Calculations with G0W0@PBE in VASP are used to find at which shear strain between [001] and [110] the minimum direct gap of Al4Sb3P (P-4m2) equals 1.226 eV, within 0.007 eV. All structures used here had previously been relaxed with PBEsol. Calculations are available only at 0, +1.5, +3 and +4.5 %.

At 0 %, the first calculation gives 1.375 eV. At the first setting, which lies at the edge of the range, the value was too high. The search continues on the only side left, with +1.5 %, and the result is 1.351 eV. That moved toward the target without reaching it. The next run goes further, to +3 %, and gives 1.296 eV. On a straight line through the last two runs, the target falls at roughly +4.9 %. The next run is therefore at +4.5 %, which gives 1.226 eV. Since the value is now within the tolerance, no further runs are needed. The search took four runs in all.